Which of 12 films that contain sulfur has an electron affinity of 3.54 eV, within 0.08 eV? We calculate the electron affinity one candidate at a time with r2SCAN in GPAW. The table below gives the band gap of each candidate, taken from earlier calculations.

```
candidate        crystal structure    film  band gap (eV)
GaInTeS2(010)                 Imm2  15.0 Å          2.116
TlBS3(010)                  P2_1/c   5.9 Å          2.458
Cd3Se2S(010)                Cmc2_1  11.0 Å          1.633
TlS(101)                    I4/mcm   5.1 Å          1.683
PbSnS2(010)                   Amm2   4.1 Å          1.702
SnS2(001)                    Fd-3m   5.3 Å          1.598
Pb4TeSeS2(100)                C2/m  14.1 Å          1.421
Sn3TeSeS(11-20)               P3m1   4.2 Å          1.333
Pb4Te2SeS(010)                C2/m   4.4 Å          1.676
Cd3SeS2(010)                  Imm2  12.6 Å          1.654
BaNa2S2(11-20)               P-3m1   6.8 Å          2.501
RbKS3(100)                  Cmc2_1   7.4 Å          1.974
```

Previous results for films that contain sulfur suggest that their electron affinity mostly falls as the band gap rises, being smaller where the band gap is larger. This relation guided which candidates were tried.

1. For the first candidate, RbKS3(100), the calculation gives 2.73 eV.
2. This is too low, so a crystal with a smaller band gap comes next: SnS2(001), whose band gap is 1.598 eV. It gives 4.56 eV.
3. A linear estimate from the last two results places the target near a band gap of 1.808 eV, so we take PbSnS2(010), the closest remaining candidate at 1.702 eV, which yields 3.58 eV.

This crystal therefore meets the target of 3.54 eV, which completes the search after three runs.